Which biaxial strain in the (001) plane puts the maximum zone-centre phonon frequency without LO shift of Nb2AlCu (Pmmm) at 340.5 cm⁻¹, allowing 0.9 cm⁻¹ either way? Runs with r2SCAN in VASP 6.6.1 provide the answer. The calculations could be run only at -1, 0, +1 and +2 %.

At +1 %, the first calculation yields 346.0 cm⁻¹. That is too high. A single run does not show which way to go, so a second run follows at -1 %. It gives 357.0 cm⁻¹.

A linear estimate from the last two runs puts the target near +2.0 %. We run at +2 %, the nearest setting. The result is 340.0 cm⁻¹. It lies within the tolerance of the target. No further run is needed.